Calculations with PBE in VASP 6.6.1 were used to find the biaxial strain in its plane at which Si2AsP (single layer) has a minimum direct gap of 1.71 eV, within 0.01 eV. Only -2, -1, 0, +1 and +2 % are available as settings for these runs.

The first run, at -2 %, gave 1.89 eV. Since the first run already used an extreme setting and its value came out too high, the search could only continue in one direction. The next run was made at 0 %, which gave 1.85 eV. Going further in the same direction, a run at +1 % was made, giving 1.79 eV. A straight line through the last two runs reaches the target at about +2.3 %. The nearest available setting, +2 %, was run next and gave 1.71 eV. The target of 1.71 eV is met within the tolerance, so no further runs were needed.